# Finding the strain along [010] under uniaxial stress that gives BaNi2GeAs (C2/m) a chosen uniaxial stress

At what strain along [010] under uniaxial stress does the uniaxial stress of BaNi2GeAs (C2/m) reach 2.380 GPa, to within 0.200 GPa? We answer this with calculations using PBEsol in VASP 6.6.1. Only the settings -2, -1, +1 and +2 % are open to calculation, and no values in between can be tried.

The search opens with a run at -2 %, which gives -1.441 GPa.

So far the value is too low. Physics gives a clear hint here: more stretching needs more tensile stress. Following that hint, we move to -1 % and obtain -1.105 GPa.

Right direction, not far enough. At +1 %, one step further, the result is 1.151 GPa.

By a straight-line estimate from the two latest runs, we need about +2.1 %. The closest setting is +2 %, which gives 2.321 GPa.

That is close enough to the target of 2.380 GPa, so we stop.